The bulk modulus of MgB2 (P6/mmm) as a function of share of Mg replaced by Ti

Calculations with PBEsol, run in VASP, are used to locate the share of Mg replaced by Ti at which the bulk modulus of MgB2 (P6/mmm) comes to 201.7 GPa, with a tolerance of 6.0 GPa. Calculations are available at 0, 25, 50, 75 and 100 % and at no other settings.

At 0 %, the starting point, the result is 153.5 GPa.

Too low a value from the first run, made at the end of the available range, leaves only one direction open. The next run therefore uses 25 % and gives 177.5 GPa.

Fitting a straight line to the last two runs gives an estimate of about 50 % for the target. With 50 % as the nearest available setting, the result is 204.6 GPa.

Here the result agrees with the target of 201.7 GPa to within the tolerance, and the search closes after three runs.